The aim was to find the strain along [010] under uniaxial stress at which the band gap of LuTaO4 (P2/c) reached 4.041 eV within 0.005 eV. This was determined from PBE calculations in CP2K 2026.2. The geometries used here were taken from earlier relaxations with PBEsol. The grid of settings comprised -1, 0, +1 and +2 % only.

The initial setting was 0 %, giving 4.060 eV. A second run was needed to determine the direction, because the value was too high. At +1 % it gave 4.090 eV. A linear estimate from the last two runs placed the target near -0.6 %, so the next run was made at -1 %, the closest available setting. It gave 4.039 eV. With this result inside the tolerance, the search ended.